# Locating the strain along [0001] under uniaxial stress at which Mg5In (P-62m) attains a target volume per atom

Calculations with PET-MAD-S 1.6 (UPET 0.3.1) are used to find the strain along [0001] under uniaxial stress that brings the volume per atom of Mg5In (P-62m) to 22.371 Å³, within 0.010 Å³. Calculations are available only at the following settings: -1.5, -0.75, 0, +0.75 and +1.5 %.

Starting at 0 %, the calculation returns 22.511 Å³.

The result so far is too high. Given that stretching a crystal usually gives it more volume, -1.5 % is chosen next and yields 22.372 Å³. The target of 22.371 Å³ is thus reached within tolerance after two runs.